On the choice of biaxial strain in the (0001) plane that gives Zn2SiSnO6 (R3) a desired mean nearest-neighbour distance

The question here is at which biaxial strain in the (0001) plane the mean nearest-neighbour distance of Zn2SiSnO6 (R3) reaches 1.888 Å, within 0.002 Å, and calculations with r2SCAN in the unnamed plane-wave code are used to answer it. The calculations, however, can be carried out only at the settings -2.4, -1.2, 0, +1.2 and +2.4 %, and the answer must therefore be sought among these values.

Starting at 0 %, one obtains 1.870 Å. It is known that stretching a crystal usually moves its atoms apart. With the current value too low, this fixes the side on which the search must continue, and the run with +1.2 % returned 1.879 Å. Drawing a straight line through the last two points, one expects the target near +2.4 %. The run at +2.4 %, the nearest setting to this, yields 1.889 Å. That is close enough to 1.888 Å, so no further run is needed.